The aim is to find the pressure at which the minimum direct gap of Mg3H4Se5 (P-3m1) reaches 2.42 eV within 0.02 eV. Each run uses PBE+D3(BJ) in GPAW 26.7.0. Only the settings 0, 2, 4 and 6 GPa are available for calculation.

A first calculation at 6 GPa gives 2.17 eV.

At the starting setting, which lies at one end of the range, the value came out too low. All remaining candidates lie on one side of this setting. Of these, 2 GPa was run next. Its result is 2.41 eV.

This run at 2 GPa gives 2.41 eV, which meets the target of 2.42 eV. The search took two runs.